At what share of S replaced by Se does the mean nearest-neighbour distance of GaAg2BS4 (I-4) reach 2.1737 Å, to within 0.0040 Å? This question is addressed here by calculations with r2SCAN+D3(BJ) in the unnamed plane-wave code. The set of settings at which calculations were possible is limited to 0, 25, 50, 75 and 100 %.

Calculated at 100 %, the value is 2.2560 Å. A value that is too high at an extreme setting leaves only one direction open. Accordingly, 50 % was examined next, and it gave 2.1673 Å. Between 50 % and 100 % the value passes through the target. A calculation at 75 %, inside this range, gives 2.1764 Å. The result is therefore within the tolerance, and the search concludes.